## Search for a target band gap among crystals that contain gallium

Which of 13 crystals that contain gallium has a band gap of 0.7 eV, within 0.1 eV? To answer this, the band gap is calculated for one candidate at a time with RPBE in Quantum ESPRESSO. For the relaxation of the structures, which was done first, PBE was used.

The table below gives the mean atomic mass of each candidate, which is available in advance.

\begin{tabular}{lrr}
\hline
candidate & structure & mean atomic mass (u) \\
\hline
ScGaN2 & C2/m & 35.7 \\
AlGa2N3 & P3m1 & 34.7 \\
InGaZnO4 & R3m & 44.8 \\
NaAlGaAgO4 & P3m1 & 36.4 \\
AlGa2P3 & P3m1 & 43.2 \\
AlGa2Sb3 & P3m1 & 88.6 \\
AlGa2As3 & P3m1 & 65.2 \\
ScGaBN3 & P3m1 & 27.9 \\
ScGa2BN4 & Pm & 31.4 \\
Sc3GaO6 & R-3 & 30.1 \\
Ga2O3 & C2/m & 37.5 \\
Y2AlGa2InN6 & P1 & 45.3 \\
LaYGa2O6 & P4/mmm & 46.3 \\
\hline
\end{tabular}

Guided by earlier results for crystals that contain gallium, in which a higher mean atomic mass mostly came with a smaller band gap, the search picks its candidates accordingly. For the first candidate, Y2AlGa2InN6, the band gap comes out as 2.2 eV. Too high a result leads to AlGa2As3, a candidate with a higher mean atomic mass (65.2 u). The calculation gives 0.7 eV. That crystal meets the target of 0.7 eV, and the search stops here.